## Finding the strain along [100] under uniaxial stress that gives GeSnO4 (Cmmm) the wanted maximum zone-centre phonon frequency without LO shift

Here's the question: at which strain along [100] under uniaxial stress does the maximum zone-centre phonon frequency without LO shift of GeSnO4 (Cmmm) reach 773.08 cm⁻¹, to within 1.00 cm⁻¹? We answer it with LDA calculations in CP2K. Here the choice is fixed in advance: a run is possible at 0, +1.5, +3 and +4.5 % and at no other setting.

The first run, at 0 %, gives 794.37 cm⁻¹.

Look at where we started: an end of the range, and the value was already too high. Only one direction is left, so we go to +1.5 %, which gives 780.20 cm⁻¹.

We moved toward the target but fell short. Continuing in the same direction to +4.5 % gives 767.78 cm⁻¹.

If the change were linear, the target would be at about +3.2 %. Nearest to that is +3 %, and the run there gives 772.75 cm⁻¹.

That is within the tolerance, so we stop.

Below is every run from the steps above, kept in the order they happened.

| strain (%) | max. phonon at Γ, no LO shift (cm⁻¹) |
|---|---|
| 0 | 794.37 |
| 1.5 | 780.20 |
| 4.5 | 767.78 |
| 3 | 772.75 |